**Band gap among crystals of space group I-4**

The aim is to identify, among 11 crystals of space group I-4, a crystal whose band gap is 0.889 eV within 0.200 eV. Calculations with PBE+D3 in CP2K are performed on one candidate at a time. Previous calculations have established the volume per atom of each candidate, and these values are summarized in the table.

| candidate | volume per atom (Å³) |
|---|---|
| BAsO4 | 11.6 |
| GaPO4 | 14.7 |
| ZnIn2Te4 | 33.7 |
| Al2CuAgS4 | 19.5 |
| ZnCdBi4S8 | 26.2 |
| AlPO4 | 14.9 |
| Cu2SnPbTe4 | 33.2 |
| MgCdSi2As4 | 23.7 |
| BPO4 | 10.6 |
| AlInCu2S4 | 19.7 |
| Al2GaInN4 | 12.0 |

The choice of candidates rests on earlier findings for crystals of space group I-4, according to which their volumes per atom and band gaps mostly vary in opposite directions. For MgCdSi2As4, the first candidate, the band gap is found to be 1.106 eV. The value lies above the target. The next candidate is therefore ZnCdBi4S8, with a larger volume per atom of 26.2 Å³, and its calculation yields 1.078 eV. This crystal is therefore the one sought, and the search concludes.